The question is which of 12 crystals of space group P-6m2 has a shear modulus of 52.3 GPa, to within 1.0 GPa. We answer it with EAM calculations in LAMMPS 22 Jul 2025, one candidate at a time. For each candidate, the volume per atom is known from earlier calculations and appears in the table below.

| candidate | volume per atom (Å³) |
|---|---|
| Co2NiPd | 12.2 |
| Fe2CoNi | 11.3 |
| FePd9 | 14.5 |
| CoCu3 | 11.8 |
| Al7Ag | 17.0 |
| FePt9 | 14.7 |
| Cu7Au | 12.6 |
| FeNi9 | 11.0 |
| Au2PdPt | 16.0 |
| NiAg9 | 16.7 |
| Fe2CoPt | 11.9 |
| NiAg3 | 15.9 |

Among crystals of space group P-6m2, a larger volume per atom mostly goes with a lower shear modulus in earlier results. We use this trend to choose the next candidate.

We start with FeNi9, whose shear modulus comes out at 67.2 GPa. Since the result is too high, the next candidate has a larger volume per atom. For Cu7Au (12.6 Å³), we obtain 27.9 GPa. The straight line through the last two results meets the target at a volume per atom of about 11.6 Å³, so CoCu3, with 11.8 Å³, comes next. It gives 52.0 GPa. This crystal therefore matches the target of 52.3 GPa, and the search stops after three runs.